### Finding the thickness of a hydrogen-capped film with (110) faces that gives SiC (zinc blende) the wanted minimum direct gap

I am looking for the thickness of a hydrogen-capped film with (110) faces at which the minimum direct gap of SiC (zinc blende) comes to 3.0 eV (within 0.1 eV), using HSE06+D3(BJ) in VASP. Before these calculations, the structures had been relaxed with PBEsol. I can only run calculations at the following settings: 6.2, 9.2, 12.3 and 15.4 Å.

At 12.3 Å I get 2.8 eV.

The result lies below the target. To find out which way to go, I added a run at 9.2 Å, with a result of 3.0 eV.

This is within the tolerance, so I stopped the search after two runs.